The task is set for Ga2InAs3 (Imm2). At which pressure does its change in volume per atom come to −2.723 %, within 0.100 %? Calculations with r2SCAN in the unnamed plane-wave code are used to answer this. No settings other than 0.5, 1, 1.5 and 2 GPa can be used for the runs.

The starting point is 0.5 GPa. There, −0.735 % is found.
Too high a value was returned by the first run. That run had been made at an extreme setting. For this reason the remaining candidates all lie on one side, and 1 GPa is taken next. The result is −1.441 %.
By a linear estimate, about 1.91 GPa is needed. This is rounded to 2 GPa. There, −2.775 % is obtained.
The target of −2.723 % is therefore reached within the tolerance. The search stops here.